### The electron affinity across films with (101) faces and the search for a chosen value

This section seeks, among 8 films with (101) faces, a crystal whose electron affinity equals 1.9 eV to within 0.1 eV, with each candidate calculated in turn using HSE06 as implemented in VASP. The table below gives the band gap of the candidates, taken from earlier calculations.

```
candidate      crystal structure    film  band gap (eV)
CaWO4(101)                I4_1/a  14.2 Å          5.913
SrB2C2(101)               I4/mcm   8.9 Å          1.092
GeO2(101)               P4_12_12  12.3 Å          5.122
SiO2(101)                 rutile   9.0 Å          6.127
BeO(101)                P4_2/mnm   7.0 Å          7.090
TiO2(101)               I4_1/amd   7.0 Å          4.466
SnO2(101)                 rutile   8.0 Å          2.246
SrAlGaS4(101)             P4/nbm   9.2 Å          3.609
```

For films with (101) faces, earlier results indicate that a larger band gap mostly comes with a smaller electron affinity. This relation is used to direct the search.

1. Starting with GeO2(101), the calculation gives an electron affinity of 4.6 eV.
2. The result lies above the target, so the next candidate should have a larger band gap. This is BeO(101), whose band gap is 7.090 eV, and it yields 1.3 eV.
3. A linear estimate from the two latest results gives a band gap of about 6.732 eV for the target, and SiO2(101), which at 6.127 eV comes nearest among the remaining crystals, gives 2.1 eV.

Across the three runs carried out, no crystal met the requirement. The guiding rule and the values already obtained indicate that the desired band gap should lie between 6.127 eV and 7.090 eV, and because none of the untried candidates falls inside these bounds, the search was brought to an end. The nearest value was found for SiO2(101), namely 2.1 eV.